Here we search 12 ruthenium vacancies for a defect formation energy of 1.35 eV, allowing 0.09 eV. The calculations use PBEsol in the unnamed plane-wave code and treat one candidate at a time. For reference, we list the maximum shift of a host atom of each candidate. These values come from earlier calculations.

```
candidate  crystal structure                                                defect  max. shift of a host atom (Å)
ThRu2Ge2              I4/mmm                          Ru vacancy, cell of 24 atoms                            0.2
LiIn2Ru              Heusler                          Ru vacancy, cell of 31 atoms                            0.1
RhRu11                  Amm2            Ru vacancy (site 7 of 8), cell of 35 atoms                            0.0
ZrRuAs                 P-62m                          Ru vacancy, cell of 26 atoms                            0.2
PtRu3                   Imm2  Ru vacancy (next to 3 Pt and 9 Ru), cell of 35 atoms                            0.1
ThRu3B2               P6/mmm                          Ru vacancy, cell of 35 atoms                            0.2
Nb3Ru                 P4/mmm                          Ru vacancy, cell of 31 atoms                            0.0
AlRu               CsCl type                          Ru vacancy, cell of 31 atoms                            0.0
RuSi               CsCl type                          Ru vacancy, cell of 31 atoms                            0.1
Ru2WN3                  P3m1            Ru vacancy (site 1 of 4), cell of 47 atoms                            0.3
Ga4Ru3                  C2/m           Ru vacancy (10-fold site), cell of 34 atoms                            0.8
Ru                       hcp                          Ru vacancy, cell of 35 atoms                            0.0
```

In earlier results for ruthenium vacancies, crystals whose maximum shift of a host atom is larger mostly have a defect formation energy that is lower. This gives us a reasonable order in which to try the candidates. Our starting candidate is the Ru vacancy in Ru. Its defect formation energy turns out to be 3.07 eV. Since the value is too high, the next candidate should have a larger maximum shift of a host atom. We take the Ru vacancy in Ru2WN3, with 0.3 Å, which gives 1.43 eV. With this, the target of 1.35 eV is met, and the search among the crystals ends.